Selecting one of the crystals that contain selenium by formation energy

Which of 11 crystals that contain selenium has a formation energy of -0.652 eV/atom, within 0.009 eV/atom? I calculated the formation energy with PBE+D3(BJ) in SIESTA, one candidate at a time.

The table below gives the known mean atomic mass of every candidate.

```
candidate,structure,mean atomic mass (u)
TeSe11,C2,83
AlGa3In4Se4S4,Pm,71
Sn5Se7S3,Cm,83
AlGaIn2Se6,P-6m2,80
Si2Se3S,Cm,54
Mg6Te3Se2S,Cm,60
Ga8Te4Se3S,P3m1,84
AlAgSe2,I-42d,73
Al3GaIn4Se4S4,Pm,66
GaIn2Se2S,Cm,82
ZnHgSeS,P3m1,94
```

I relied on a trend seen in earlier results for crystals that contain selenium: where the mean atomic mass is higher, the formation energy is mostly higher as well.

1. My first calculation was for AlGa3In4Se4S4. The result is -0.624 eV/atom.
2. That is too high, so I turned next to a crystal with a lower mean atomic mass: Al3GaIn4Se4S4, whose mean atomic mass is 66 u. It gives -0.649 eV/atom.

So this is the crystal that the search was meant to find, reached after two runs.